Calculations with MACE-MPA-0 in MACE were used to find the share of In replaced by Ga at which VInGeC (single layer) attains a lattice parameter a of 3.03 Å, within 0.01 Å. The settings available for the runs are limited to 0, 33.3, 66.7 and 100 %.

At 66.7 %, the first calculation yielded 2.94 Å. As the value was too low and the direction of change was not yet known, a second run was made at 33.3 %. It gave 2.98 Å. Since the last step approached the target without reaching it, the setting was moved further, to 0 %, yielding 3.02 Å. The target is thus reached at 0 %, with 3.02 Å.